### Search over pressure for a target volume per atom of WMoP2Br2 (P-6m2)

For WMoP2Br2 (P-6m2), the pressure is varied until the volume per atom comes to 18.570 Å³ within 0.030 Å³. Method: rev-vdW-DF2, program: VASP 6.6.1. No settings other than 0, 0.5, 1 and 2 GPa can be run.

Run 1, at 0 GPa: 18.624 Å³. The value so far is too high. Since pressure lowers the volume per atom, the next setting was taken on the side this indicates: 1 GPa, which gave 18.348 Å³. The target lies between the results at 0 GPa and 1 GPa, so 0.5 GPa is taken next. It gives 18.481 Å³. No available setting reaches 18.570 Å³ within the tolerance. The target falls between the results at 0 GPa and 0.5 GPa, two neighbouring settings. Of these, 0 GPa is closer, with 18.624 Å³. A linear estimate between the two results places the target at about 0.19 GPa.